## Tuning the maximum zone-centre phonon frequency without LO shift of FeNi (P4/mmm) through the biaxial strain in the (110) plane

This page records a search for the biaxial strain in the (110) plane that gives FeNi (P4/mmm) a maximum zone-centre phonon frequency without LO shift of 298.8 cm⁻¹, within 0.4 cm⁻¹. All runs were made with r2SCAN in the unnamed code. Runs may be carried out at 0, +0.5, +1 and +1.5 %, and at no other settings.

First, 0 % is tried. This gives 307.6 cm⁻¹. Too high a value was returned by the first run, made at an extreme setting. This left settings on a single side, of which +1 % was taken next. It gave 301.2 cm⁻¹. The last two runs are joined by a straight line, which meets the target at about +1.37 %. The nearest setting, +1.5 %, gives 298.8 cm⁻¹. Since the tolerance is satisfied, the search stops at this point, after three runs.